# Minimum direct gap target across crystals that contain magnesium

Target: minimum direct gap of 2.89 eV, tolerance 0.10 eV, among 14 crystals that contain magnesium. Minimum direct gap is computed per candidate, using HSE03 in VASP 6.6.1. The crystal structures used here had been relaxed with PBEsol. The table lists the known mean atomic mass of each candidate.

| candidate | structure | mean atomic mass (u) |
|---|---|---|
| MgV2O6 | C2/m | 25 |
| MgZnCdS3 | P3m1 | 50 |
| Mg2SeS | R-3m | 40 |
| MgZnO2 | P4/mmm | 30 |
| MgO | wurtzite | 20 |
| MgPbSeS | P3m1 | 86 |
| MgPbTeSe | R3m | 110 |
| Mg4Te3Se | P-4m2 | 70 |
| RbMg4ScAs4 | P2/m | 53 |
| MgSc2S4 | spinel | 35 |
| CaMg2Bi2 | P-3m1 | 101 |
| MgSe | wurtzite | 52 |
| MgZnHgTe3 | Imm2 | 112 |
| Mg2SeS | P3m1 | 40 |

Earlier results for crystals that contain magnesium show that a higher mean atomic mass mostly comes with a smaller minimum direct gap. This guides the choice of candidate.

1. First candidate: MgPbTeSe. Minimum direct gap: 1.30 eV.
2. This lies below the target. A crystal with a lower mean atomic mass is tried next: Mg4Te3Se, at 70 u. The result is 2.83 eV.

This crystal is the one the search was looking for.